Which of the crystals of space group C2/m reaches a target effective hole mass

Which of 8 crystals of space group C2/m has an effective hole mass of 2.364 mₑ, within 0.100 mₑ? We calculate the effective hole mass candidate by candidate with RPBE in SIESTA. We first relax all structures with PBEsol and then run the calculations on them.

The table below lists the band gap of each candidate from earlier calculations.

\begin{tabular}{lr}
\hline
candidate & band gap (eV) \\
\hline
CrAuO2 & 0.788 \\
NaCrO2 & 1.795 \\
LiCrO2 & 1.641 \\
CrAgO2 & 0.963 \\
Sc5InN6 & 0.417 \\
Sc3Al2GaN6 & 0.808 \\
Al4SiO8 & 4.721 \\
Sc3AlGa2N6 & 0.482 \\
\hline
\end{tabular}

The choice follows a trend seen in earlier results for crystals of space group C2/m. Those with a larger band gap mostly also have a larger effective hole mass.

We start with Al4SiO8. The calculation gives 4.934 mₑ.

The result lies above the target. We move to a smaller band gap and choose LiCrO2 (1.641 eV), which yields 2.330 mₑ.

With its value inside the tolerance around the target of 2.364 mₑ, this crystal completes the search after two runs.